For TaNbN2 (Imm2), the strain along [001] under uniaxial stress is sought that gives a volume per atom of 11.135 Å³ to within 0.010 Å³. Each setting is evaluated with PBE in VASP 6.6.1. Calculations are available only at 0, +1, +2 and +3 %, so the question can be answered only for these settings.

For the first run, at 0 %, the value obtained is 10.937 Å³. As the result is too low and stretching a crystal usually gives it more volume, the search moves to +1 %. That run gives 11.000 Å³. According to a linear estimate from the last two runs, the target lies at about +3.1 %. A run at the nearest available setting, +3 %, gives 11.134 Å³. The result is close enough to the target value of 11.135 Å³, so the search ends after three runs.

Listed in the table that follows are all of the runs discussed above, from first to last.

```
strain (%)  volume per atom (Å³)
0                         10.937
1                         11.000
3                         11.134
```